Solution: tuning the volume per atom of Ga4In2As5P (Pm) through the biaxial strain in the (001) plane

The task is to find the biaxial strain in the (001) plane that brings the volume per atom of Ga4In2As5P (Pm) to 25.1 Å³ within 0.1 Å³. I use PBE in VASP 6.6.1 for each run. For the calculations, I am limited to 0, +0.8, +1.6 and +2.4 %.

My first calculation is at +1.6 %, and the result is 25.7 Å³. The result is too high. I know that stretching a crystal usually gives it more volume, so the next setting is 0 %. It gives 25.1 Å³. I am now within the tolerance of the target and stop after two runs.